**Screening crystals of space group P4/nmm that contain copper for a target maximum zone-centre phonon frequency without LO shift**

Out of 10 crystals of space group P4/nmm that contain copper, the goal is one with a maximum zone-centre phonon frequency without LO shift of 280.2 cm⁻¹, within 3.0 cm⁻¹. Candidates are calculated one after another with PBEsol in Quantum ESPRESSO.

Here are the mean nearest-neighbour distances of the candidates, taken from calculations done before:

```
candidate  mean nearest-neighbour distance (Å)
BaCuTeF                                 2.6452
SrCuTeF                                 2.5631
BaCuSeF                                 2.5570
YCuAs2                                  2.6502
TiCu                                    2.5634
ScCuAs2                                 2.6021
BaCuSF                                  2.4961
KCuTe                                   2.9162
CoCu                                    2.4300
LaCuSO                                  2.3599
```

A rule of thumb from earlier work on crystals of space group P4/nmm that contain copper: where the mean nearest-neighbour distance is larger, the maximum zone-centre phonon frequency without LO shift is mostly lower. This guides the choice here.

1. The calculation for BaCuSeF, the first candidate, gives 275.3 cm⁻¹.
2. Too low. A smaller mean nearest-neighbour distance should help, so CoCu is next, with a mean nearest-neighbour distance of 2.4300 Å, and it gives 282.0 cm⁻¹.

So this crystal is the one, found after two runs.